Our task is to find the pressure at which Ba2TaBiO6 (R-3) has a minimum direct gap of 2.80 eV, within 0.01 eV. Calculations with r2SCAN, run in VASP 6.6.1, will answer it. Only the settings 0, 3, 6, 9 and 12 GPa are open to calculation, and no values in between can be tried.

The search opens with a run at 0 GPa, which gives 2.93 eV. An extreme setting was used first, and it produced a value above what we want. The search can only go one way from there. The next run, with 6 GPa, gives 2.80 eV. The search is finished, since this value is close enough to 2.80 eV. It took two runs.